Target: a minimum direct gap of 1.93 eV for BaSrTi2O6 (P4mm), within 0.02 eV. The biaxial strain in the (001) plane is varied in AM05 runs with VASP. The structures were relaxed beforehand with PBEsol, a different method. The only available settings are -1.5, 0, +1.5 and +3 %.

The search starts at 0 %, which gives 2.22 eV. Too high. One run gives no direction, so the second is at +1.5 %, giving 2.06 eV. From the last two runs, a straight line points to about +2.7 %. Running at the nearest setting, +3 %, gives 1.93 eV. With this result inside the tolerance, the search is complete.